We wish to determine the thickness of a film with (100) faces for which Zr4CuAg (C2/m) has a density of states near the Fermi level of 1.951 states/eV per atom, allowing a tolerance of 0.050 states/eV per atom. Each trial is a calculation with PBEsol, carried out in VASP 6.6.1. The search is restricted to the settings at which runs can be performed, namely 5.7, 11.4, 17.1 and 22.7 Å.

A first calculation at 22.7 Å gives a value of 0.959 states/eV per atom. The first run was placed at one end of the range of settings, and its result came out too low. Only settings on one side are left to try, so the search moves to 17.1 Å, which gives 1.067 states/eV per atom.

Since the last step moved toward the target without reaching it, we continue to 5.7 Å, where the result is 1.962 states/eV per atom. This lies within the tolerance of the target, and the search ends here after three runs.